A crystal with a set work function among films that contain arsenic

Looking among 12 films that contain arsenic for a work function of 4.898 eV within 0.050 eV. Work function is calculated for one candidate at a time, with PBE in GPAW. The mean nearest-neighbour distance of each candidate is known from earlier calculations.

| candidate | crystal structure | film | mean nearest-neighbour distance (Å) |
|---|---|---|---|
| AlBAs2(110) | C2/m | 7.0 Å | 2.0703 |
| NbMnAs2(10-10) | P-3m1 | 9.3 Å | 2.5053 |
| NbVAsP(100) | Imm2 | 8.3 Å | 2.4390 |
| CoAuAs2(11-20) | P-3m1 | 7.7 Å | 2.4017 |
| CuAsS(010) | Pnma | 7.7 Å | 2.2644 |
| MoAs(100) | Pnma | 9.1 Å | 2.5481 |
| BaCoCuAs2(100) | I-4m2 | 8.3 Å | 2.5345 |
| BaNiCuAs2(100) | I-4m2 | 6.3 Å | 2.5476 |
| CuSnAs2(110) | I-42d | 4.1 Å | 2.4098 |
| LaCo2As2(101) | I4/mmm | 11.4 Å | 2.4447 |
| InAs(001) | rock salt | 17.3 Å | 2.8200 |
| Nb2AsP(010) | Pc | 9.6 Å | 2.5161 |

In earlier results for films that contain arsenic, the work function is mostly smaller when the mean nearest-neighbour distance is larger. This is used to pick candidates. The first candidate, MoAs(100), gives 4.723 eV. That is too low, so the next candidate has a smaller mean nearest-neighbour distance: NbMnAs2(10-10), with 2.5053 Å. It gives 4.736 eV. The value lies below the target, and a candidate with a smaller mean nearest-neighbour distance is taken: LaCo2As2(101) (2.4447 Å), which gives 4.424 eV. Against the rule of thumb, LaCo2As2(101) lies further from the target. Mean nearest-neighbour distance is not the whole story. Continuing. Since the result is too low, CuAsS(010) comes next. Its mean nearest-neighbour distance of 2.2644 Å is smaller. The calculation gives 5.043 eV. This is too high, so a crystal with a larger mean nearest-neighbour distance is taken next: CoAuAs2(11-20), whose mean nearest-neighbour distance is 2.4017 Å. It gives 4.878 eV. That meets the target. The search ends with this crystal after five runs.